### Choosing the biaxial strain in the (10-10) plane for a set mean nearest-neighbour distance in AlSb (wurtzite)

Wanted is the biaxial strain in the (10-10) plane at which the mean nearest-neighbour distance of AlSb (wurtzite) comes to 2.697 Å, give or take 0.002 Å. The answer comes from calculations with PBE in CP2K. Results can be obtained at -2, -1, 0, +1 and +2 % only.

The first run, at +2 %, gives 2.704 Å.

So far the value is too high. It is known that stretching a crystal usually moves its atoms apart. This points to 0 % as the next setting. The result is 2.697 Å. This is within the tolerance of the target. The search ends with two runs in total.